Setting biaxial strain in the (010) plane so that AlIn3Sb4 (Cm) has the wanted volume per atom

Search over biaxial strain in the (010) plane for AlIn3Sb4 (Cm): the volume per atom should come to 34.11 Å³ within 0.07 Å³. Calculations: r2SCAN, VASP. Runs are limited to 0, +1, +2 and +3 %.

Initial setting 0 % gives 33.68 Å³.

The value so far is too low. Since stretching a crystal usually gives it more volume, the next setting is +1 %, which gives 34.14 Å³.

This is within the tolerance, so the search ends.

By interpolation, 34.11 Å³ exactly would fall at about +0.93 %.